The task is to find, among 12 crystals of four elements, one with an effective hole mass of 0.468 mₑ within 0.030 mₑ. Each candidate is calculated in turn with LDA in CP2K 2026.2.

Earlier calculations give the following values of minimum direct gap for the candidates.

| candidate | structure | minimum direct gap (eV) |
|---|---|---|
| Zn3Cd3SeS5 | P3m1 | 1.04 |
| Al4TeSeS2 | Pm | 1.63 |
| ZrTiSn2O6 | Fm-3m | 1.66 |
| Sc2Al2GaN5 | R3m | 2.98 |
| MgPbTeSe | P3m1 | 1.31 |
| YGeSb3Te7 | P3m1 | 0.34 |
| Al2Ga2Sb3As | R3m | 0.38 |
| Al2GaAs2P | I-4m2 | 1.36 |
| CdPbSeS | R3m | 1.18 |
| AlIn3As2P2 | Cm | 0.49 |
| CaInAsO | P6_3mc | 0.77 |
| YScAlN3 | Imm2 | 0.92 |

For crystals of four elements, earlier results suggest that a larger minimum direct gap mostly comes with a larger effective hole mass. The candidates are picked with this in mind. First comes Al4TeSeS2. Its effective hole mass is 0.741 mₑ. Since the value is too high, the search moves to a smaller minimum direct gap. The choice is CaInAsO (0.77 eV), which gives 0.201 mₑ. By a linear estimate from the last two results, the target lies at a minimum direct gap near 1.20 eV. Closest among the rest is CdPbSeS, at 1.18 eV, which gives 0.455 mₑ. Since this result meets the target within the tolerance, this crystal is the answer.